### Finding a match in maximum zone-centre phonon frequency without LO shift among crystals of space group Imm2

The question is which of 13 crystals of space group Imm2 has a maximum zone-centre phonon frequency without LO shift of 321.53 cm⁻¹, within 20.00 cm⁻¹. I calculated the maximum zone-centre phonon frequency without LO shift with LDA in CP2K 2026.2, one candidate at a time. From earlier calculations we already know the mean nearest-neighbour distance of every candidate:

```
candidate   mean nearest-neighbour distance (Å)
Al2InSb3                                 2.6609
Si5Ge4C                                  2.1792
Si5Sn                                    2.3624
Ga3BiAsP                                 2.4576
Al3As2P                                  2.3821
Cd2HgTe2S                                2.6703
Ga2InSbAs2                               2.4990
ZrSi2Ge2C                                2.0839
GeSn2C2                                  2.0132
AlGa2SbP2                                2.4080
Al2GaSb2As                               2.5099
ZnCd2Te3                                 2.6713
Al3Sb2As                                 2.5126
```

Among crystals of space group Imm2, the earlier data show mean nearest-neighbour distance and maximum zone-centre phonon frequency without LO shift mostly moving in opposite directions: a larger mean nearest-neighbour distance usually means a lower maximum zone-centre phonon frequency without LO shift. The choice of candidates follows that. ZnCd2Te3 comes first, at 185.45 cm⁻¹. Too low means going to a smaller mean nearest-neighbour distance. For Al3Sb2As (mean nearest-neighbour distance 2.5126 Å) the result is 350.01 cm⁻¹. Too high. Moving to a larger mean nearest-neighbour distance, the next candidate is Al2InSb3 (2.6609 Å), which gives 315.63 cm⁻¹. It's within the tolerance, so this is the one. Total: three runs.